For PtSn (NiAs type), the aim is to find the pressure at which the volume per atom comes to 19.095 Å³, within 0.030 Å³, using LDA calculations in Quantum ESPRESSO. Only the settings 0, 2, 4 and 6 GPa were available for the runs.

Starting at 0 GPa, the calculation gives 19.553 Å³. It is known that pressure lowers the volume per atom. With the present value too high, the next run therefore uses 2 GPa, which yields 19.314 Å³. According to a linear estimate from the last two runs, the target lies near 3.8 GPa. The closest available setting, 4 GPa, gives 19.092 Å³. This is within the tolerance, so the search ends here.